This search asks which strain along [001] under uniaxial stress gives HfPtS4 (P2/m) a volume per atom of 19.947 Å³, to within 0.030 Å³. Each step is a MACE-MPA-0+D3(BJ) calculation in MACE. We can compute the crystal only at -4.5, -3, -1.5 and 0 %.

The search opens at -1.5 % with a result of 19.768 Å³.

So far the result is too low, and physics points the way: stretching a crystal usually gives it more volume. The search therefore tries 0 % and obtains 19.928 Å³.

The value falls inside the tolerance around the target, which ends the search after two runs.